A numerical search through crystals of space group C2/m that contain oxygen for a wanted degree of spin polarisation near the Fermi level

I want to find, among 8 crystals of space group C2/m that contain oxygen, one with a degree of spin polarisation near the Fermi level of 59.9 %, within 2.0 %. I compute the candidates one after another with PBEsol in SIESTA 5.4.2. For every candidate I already have the mean atomic mass:

```
candidate,mean atomic mass (u)
AlFeAs2O6,33
AlFeSb2O6,42
Sc2AlFeO6,27
LiFePd2O4,42
FeRuSb2O6,50
AlFeBi2O6,60
AlRuBi2O6,64
FeRuBi2O6,67
```

I guide the choice by a trend seen in earlier results for crystals of space group C2/m that contain oxygen: those with a higher mean atomic mass mostly have a lower degree of spin polarisation near the Fermi level.

1. For the first candidate, LiFePd2O4, the result is 19.0 %.
2. Too low. The next candidate has a lower mean atomic mass: Sc2AlFeO6 (27 u). The result is 64.0 %.
3. Since the result exceeds the target, I choose AlFeAs2O6, with a higher mean atomic mass of 33 u. It yields 60.8 %.

This crystal is the one I was looking for, so the search ends here.